My goal was a volume per atom of 16.21 Å³ for HgPt3 (Cu3Au type), within 0.02 Å³, by adjusting the biaxial strain in the (111) plane. I did the calculations in UPET 0.3.1 at the PET-OMAD-S level. I can't choose the setting freely. The runs can be done at -0.8, 0, +0.8 and +1.6 % and at no other values.

The first calculation was at +0.8 %. It came out at 16.10 Å³. The last result was too low, and since stretching a crystal usually gives it more volume, +1.6 % was the sensible next setting. That run gave 16.20 Å³. This is close enough to 16.21 Å³, and the search ended with that run.